The question is at which strain along [001] under uniaxial stress the mean nearest-neighbour distance of ZrHf3O8 (Amm2) comes to 2.0681 Å to within 0.0004 Å. It is answered by calculations with PBE in VASP 6.6.1. The protocol allows calculations at -1, -0.5, 0, +0.5 and +1 % and at no intermediate or further settings.

Starting at 0 %, the calculation yields 2.0662 Å.
The result lies below the target. A single run cannot indicate the direction of change, so a second is made at +1 %, returning 2.0622 Å.
Drawing a straight line through the two latest results puts the target near −0.48 %, so the next run is at −0.5 %. It gives 2.0683 Å.
The value is within the tolerance, which ends the search after three runs.

The following table lists the runs in full, in the order in which they were done.

| strain (%) | mean nearest-neighbour distance (Å) |
|---|---|
| 0 | 2.0662 |
| 1 | 2.0622 |
| −0.5 | 2.0683 |